For Si3SnO8 (Pmmm), we look for the share of Si replaced by Ge that gives a band gap of 2.87 eV (within 0.10 eV). Calculations with HSE06 in VASP will tell us. The crystal structures were relaxed beforehand, with PBEsol. Runs are possible at 0, 33.3, 66.7 and 100 %, and at no other setting.

First try: 33.3 %. This gives 4.26 eV.

That is too high. One run does not tell us which way to go. So we make a second run, at 0 %. It gives 5.03 eV.

Fit a straight line to the last two points. The target falls at roughly 93 %. So we run at 100 %, the nearest setting. We get 2.94 eV.

This is within the tolerance, and the search ends. In total we made three runs.

For reference, the next table repeats each run from the text above, in the sequence in which the runs were carried out.

| share replaced (%) | band gap (eV) |
|---|---|
| 33.3 | 4.26 |
| 0 | 5.03 |
| 100 | 2.94 |